### Which strain along [11-20] under uniaxial stress gives InCuSn2O6 (R3) the wanted transverse strain

This entry records a search over strain along [11-20] under uniaxial stress for InCuSn2O6 (R3). The target is a transverse strain of -0.4 %, within 0.1 %, and each run is an r2SCAN calculation in VASP 6.6.1. The available runs cover -2, -1, +1 and +2 % and nothing in between.

At -1 % the result is 0.4 %. With the value too high, I used what is known from physics: a crystal that is stretched in one direction usually shrinks across it. That pointed me to +2 %, and the run gave -0.7 %. By a linear estimate from the last two runs, the target lies near +1.2 %. I run the closest available setting, +1 %, and get -0.4 %. That is close enough, so no further runs were needed.